# BN (wurtzite): finding the share of N replaced by P that gives the wanted refractive index

We want the refractive index of BN (wurtzite) to be 2.829, give or take 0.030. The setting we change is the share of N replaced by P. Each run is an r2SCAN calculation in the unnamed plane-wave code. The structures used here come from an earlier relaxation with PBEsol. Pick from 0, 16.7, 66.7 and 83.3 %. Those are the only settings we can run.

The first try is at 83.3 %, and it gives 2.914. The first run sat at one end of the settings, and the value was too high. There is nowhere to go but the other way. So the next run uses 16.7 %, which gives 2.324. Using a straight line through the last two runs, we expect the target near 74 %. The closest setting is 66.7 %, and it gives 2.840. The search ends here, after three runs, since this result meets the target within the tolerance.